Pressure at which Al6Sb2P3N (P3m1) attains the wanted density

The pressure at which the density of Al6Sb2P3N (P3m1) reaches 3.545 g/cm³ within 0.010 g/cm³ is sought. It is determined by r2SCAN calculations with VASP. Results can be obtained at 0, 1.5, 3, 4.5 and 6 GPa and at no intermediate or additional settings.

Starting at 0 GPa, the result is 3.308 g/cm³.

It is known that pressure raises the density. With the current value too low, 3 GPa was therefore chosen next, and 3.432 g/cm³ was obtained.

Linear estimation from the last two runs gives about 5.7 GPa. The run is made at 6 GPa, the closest available, with the result 3.551 g/cm³.

With this, 3.545 g/cm³ is matched within the tolerance after three runs, and the search is closed.